We have 13 films that contain sulfur and want the one whose ionisation energy is 5.924 eV, give or take 0.060 eV. Each candidate is calculated separately with PBEsol in VASP. The band gap of every candidate is available from previous calculations, listed below.

```
candidate,crystal structure,film,band gap (eV)
Cd5TeSe2S2(100),Imm2,4.3 Å,2.0
Cd2SeS(11-20),P3m1,8.4 Å,1.7
Zn2Cd2Te3S(11-20),–,"9 Å, S at the surface",1.4
NaBiS2(010),Fdd2,11.6 Å,0.9
MgZn2CdS4(11-20),P3m1,7.8 Å,2.4
CdBiS2Cl(001),Pnma,12.5 Å,1.0
MgZn3SeS3(010),Cm,3.9 Å,3.1
PdPtSe2S2(001),P2_1/c,11.2 Å,0.2
Na4SnS4(001),P-42_1c,10.4 Å,2.1
RbSO2F(001),P2_1/m,6.8 Å,4.4
AgPS3(010),C2/m,6.7 Å,1.8
Li2Cu4S3(001),–,"8 Å, Li at the surface",0.5
CuAgS(100),Cmcm,7.8 Å,1.5
```

Earlier results for films that contain sulfur show that those with a larger band gap mostly have a higher ionisation energy. That is a useful guide when choosing the next candidate.

The first candidate is RbSO2F(001), and its ionisation energy comes out at 6.330 eV. To bring the value down, the next candidate needs a smaller band gap. That is MgZn3SeS3(010), with 3.1 eV, which gives 6.319 eV. Too high. A smaller band gap should help, so Na4SnS4(001) is next, with a band gap of 2.1 eV, and it gives 5.908 eV. So this crystal is the one, found after three runs.